Among 15 crystals that contain scandium, I looked for one with an elastic constant C11 of 185.84 GPa, within 10.00 GPa, calculating the elastic constant C11 with PET-MAD-S 1.6 in UPET for one candidate at a time.

The table below lists the formation energy of each candidate, as known from earlier calculations.

\begin{tabular}{lr}
\hline
candidate & formation energy (eV/atom) \\
\hline
ScAl4InN6 (P3m1) & -1.345 \\
ScAuPb2 (Heusler) & -0.035 \\
ScZn2Te3H (P-6m2) & -0.551 \\
Sc2AgGeN4 (P-6m2) & -0.690 \\
Sc5InN6 (P4/mmm) & -1.837 \\
Sc2AuSn (F-43m) & -0.246 \\
Lu2ScCd9 (P-3m1) & -0.218 \\
Y2Sc5AlN8 (P4/mmm) & -1.950 \\
Sc3Al3Ga2N8 (P3m1) & -1.435 \\
YSc3N (Pm-3m) & -0.683 \\
Sc2Ga2InN5 (R-3m) & -0.934 \\
YScInN3 (P3m1) & -1.371 \\
YSc3AlN5 (R3m) & -1.939 \\
Y2Sc5InN8 (P4/mmm) & -1.822 \\
ScAlIn2N4 (P3m1) & -0.874 \\
\hline
\end{tabular}

In earlier results for crystals that contain scandium, the formation energies and elastic constants C11 mostly move in opposite directions, a higher formation energy going with a lower elastic constant C11. I used this when choosing among the candidates.

The first calculation, for YSc3AlN5, gave 383.96 GPa. The result being too high, the next candidate was Sc2Ga2InN5, which has a higher formation energy (−0.934 eV/atom). It gave 404.81 GPa. The result for Sc2Ga2InN5 moved away from the target, against the rule of thumb, so the formation energy is evidently not all that counts. I continued the search nonetheless. To bring the value down, the next crystal needed a higher formation energy. I took ScAuPb2, with −0.035 eV/atom, and the result was 32.70 GPa. The last two results, taken on a straight line, point to a formation energy of about −0.405 eV/atom. With −0.551 eV/atom, ScZn2Te3H comes nearest of the remaining candidates, and its result was 93.62 GPa. This value is too low. A lower formation energy was called for, so I chose Sc2AgGeN4, at −0.690 eV/atom, which gave 181.35 GPa. This crystal is therefore the one sought, found after five runs.